# Determination of the biaxial strain in the (110) plane at which NaMnAs (P4/nmm) attains a target volume per atom

The biaxial strain in the (110) plane at which the volume per atom of NaMnAs (P4/nmm) reaches 17.9 Å³, within 0.1 Å³, was sought by calculations at the LDA level with CP2K. No runs can be carried out except at -2.4, -1.2, 0, +1.2 and +2.4 %.

A first calculation was made at 0 %, yielding 18.2 Å³. So far the result is too high. It is known that stretching a crystal usually gives it more volume. Accordingly, −1.2 % is chosen as the next setting, and 17.9 Å³ is obtained. This lies within the tolerance, and the search is ended.